For ZrHfS4 (P-3m1), the share of Zr replaced by Ti is varied until the band gap equals 1.275 eV within 0.030 eV. Each run is a B3LYP calculation in VASP. Structures: relaxed in advance with PBE+D3(BJ), not with the method used for these values. The accessible settings are limited to 0, 25, 50, 75 and 100 %.

At 0 %, the first result is 1.951 eV. The first run used an end setting of the range and the result was too high. Only settings on one side remain. The next run uses 25 %, which gives 1.621 eV. Drawing a straight line through the last two points puts the target near 51 %. The run at 50 %, the closest available setting, gives 1.484 eV. Correct direction, insufficient step. Next: 75 %. Result: 1.376 eV. From a straight line through the two latest results, the target falls at roughly 98 %. The closest available setting is 100 %. It yields 1.286 eV. The target of 1.275 eV is met within tolerance, and the search stops here.